The task is to locate the share of B replaced by Ga for which the volume per atom of BP (zinc blende) equals 17.7 Å³, with a tolerance of 0.4 Å³. All runs use PBEsol in VASP. Calculations are available only at 0, 25, 50, 75 and 100 %, so the question can be answered only for these settings.

A first calculation is made at 100 % and gives 20.1 Å³. Because the opening run at the extreme end of the range already produced a value above the target, the search could move in one direction only. At 75 % the result was 17.7 Å³. The result is close enough to the target value of 17.7 Å³, so the search ends after two runs.